## Finding the biaxial strain in the plane normal to [001] that gives LiCl (rock salt) a chosen band gap

For LiCl (rock salt), I searched for the biaxial strain in the plane normal to [001] that gives a band gap of 6.20 eV within 0.01 eV, using calculations with PBEsol in the unnamed plane-wave code. The settings available to me were -2, -0.5, 0, +0.5 and +1.5 %, and no others.

The first calculation was at -0.5 %, and the result was 6.37 eV.

Since the result was too high and a single run did not show the direction, I ran a second calculation at +0.5 %, which gave 6.30 eV.

The straight line through the two most recent points meets the target at about +1.93 %, so I chose +1.5 % as the nearest possible setting. This gave 6.21 eV.

The result is within the tolerance, which ended the search after three runs.